Tuning the mean nearest-neighbour distance of Zr2HfTiO8 (Pmm2) through the pressure

My goal was a mean nearest-neighbour distance of 2.1084 Å for Zr2HfTiO8 (Pmm2), within 0.0010 Å, by adjusting the pressure. I did the calculations in SIESTA at the LDA level. Any run I do has to be at one of 0, 3, 6 and 12 GPa, as no other settings are possible.

My first run, at 0 GPa, gave 2.1155 Å.

The value so far was too high. Since pressure usually brings the atoms closer together, I knew which side to go to, and the next run at 3 GPa gave 2.1083 Å. That falls within the tolerance, so I did not need further runs. It took two runs in all.